## Setting the band gap of Ba2ZrTiO6 (P4/mmm) by varying the pressure

We search for the pressure at which the band gap of Ba2ZrTiO6 (P4/mmm) equals 1.876 eV within 0.008 eV, using LDA in VASP 6.6.1. Runs can only be done at 0, 4, 8 and 16 GPa. Nothing in between is available.

Starting at 0 GPa, the calculation returns 1.830 eV.

Run 1 was at an end of the available range. The value was too low. The search continues on the one remaining side. Setting 4 GPa gives 1.876 eV. That is close enough to the target of 1.876 eV, so the search stops here after two runs.